At which volume per atom does the pressure of Se (fcc) come to 8.7 GPa, within 0.7 GPa? I answered this with calculations using BLYP in VASP 6.6.1. Only 20.186, 21.105, 22.022, 24.775 and 25.692 Å³ can be used as settings.

A first run at 22.022 Å³ results in 2.4 GPa. The value so far is too low. Since a smaller volume means a higher pressure, I moved to 20.186 Å³, which gave 8.8 GPa. That is close enough to the target of 8.7 GPa, and no further runs were needed.